### Which of the crystals that contain magnesium has the wanted formation energy

There are 15 crystals that contain magnesium to choose from. We want one whose formation energy is -1.64 eV/atom, to within 0.10 eV/atom. The formation energy is calculated for each candidate in turn, with SevenNet 0.13.0 at the SevenNet-l3i5 level.

The table below gives the known mean atomic mass of each candidate.

```
candidate     structure  mean atomic mass (u)
Mg4Ga2O7       P6_3/mmc                    27
Mg3Zn2Se2S3         R3m                    46
MgCuGeSnO6           R3                    38
Mg4Hf2SiGeN8         P1                    42
Lu2MgO4          I4/mmm                    63
MgGeP2             R-3m                    40
MgCuF4             Cmmm                    27
MgCd2Se3         P6_3mc                    81
Mg3ZnF8            C2/m                    24
Mg2Bi            I4/mmm                    86
Mg2AlGa3O8         R-3m                    29
MgZn2S3           I-4m2                    42
MgZn2O3              Cc                    34
Mg3CdHg2Te6          Pm                   113
MgZnSi2O6          C2/c                    24
```

For crystals that contain magnesium, earlier results link mean atomic mass and formation energy. A higher mean atomic mass usually means a higher formation energy. The choice follows that link.

We start with MgZnSi2O6. The result is -2.52 eV/atom. The value falls short. Mg3Zn2Se2S3 has a higher mean atomic mass, namely 46 u. We calculate it and get -1.13 eV/atom. Drawing a straight line through the last two results gives a mean atomic mass of about 38 u. We pick MgCuGeSnO6, whose mean atomic mass of 38 u is closest. It gives -1.58 eV/atom. This crystal matches the target within the tolerance. The search is done.